**Target band gap for B2PN (single layer) and the biaxial strain in its plane that yields it**

Search for B2PN (single layer): at what biaxial strain in its plane is the band gap equal to 1.760 eV, within 0.030 eV? Each run is a PBEsol calculation in FLEUR MaX-R8.1. Runs are available only at -3, -1.5, 0, +1.5 and +3 %.

Run 1 at 0 % gives 1.635 eV.

The value is below the target. With one run the direction is not known, so the second run is at +1.5 %. Result: 1.760 eV.

This meets the target of 1.760 eV. No further runs.